For PbF2 (fluorite), the share of Pb replaced by Sr is varied until the entropy at 298 K reaches 37 J/(K·mol of atoms) within 1 J/(K·mol of atoms). All runs use PBEsol in VASP. The workflow accepts 0, 25, 50, 75 and 100 % as settings and no others.

A first calculation at 25 % gives 34 J/(K·mol of atoms).
This is too low, and one run does not show which way to go. A second run at 50 % gives 32 J/(K·mol of atoms).
The last step went the wrong way. The next run is at 0 %, on the other side, and gives 37 J/(K·mol of atoms).
The result matches the target 37 J/(K·mol of atoms) within the tolerance, so no further runs are needed.